We look for a crystal with a mean nearest-neighbour distance of 2.22 Å, within 0.02 Å, among 13 crystals that contain silicon. Each candidate is calculated separately with MEAM, using LAMMPS.

The mean atomic mass of each candidate is known beforehand and appears in the table below.

```
candidate	mean atomic mass (u)
SiC (Cm)	20
Si4C (C2/m)	25
Si7C (P-4m2)	26
Si5C (Imm2)	25
Si2C (P3m1)	23
Si5C (P3m1)	25
Si5C (I-4m2)	25
SiC (P3m1)	20
Si7C5 (P3m1)	21
Si7C (P-43m)	26
Si5C3 (Pm)	22
Si7C (Amm2)	26
SiC (Iba2)	20
```

Among crystals that contain silicon, a higher mean atomic mass has mostly gone together with a larger mean nearest-neighbour distance in earlier results, and the search uses this as a guide.

For Si7C5, the first candidate, the result is 1.85 Å.

The value is below the target. The next candidate therefore has a higher mean atomic mass: Si7C (P-4m2), at 26 u, gives 2.23 Å.

That value is close enough to the target of 2.22 Å, so this crystal is the one sought.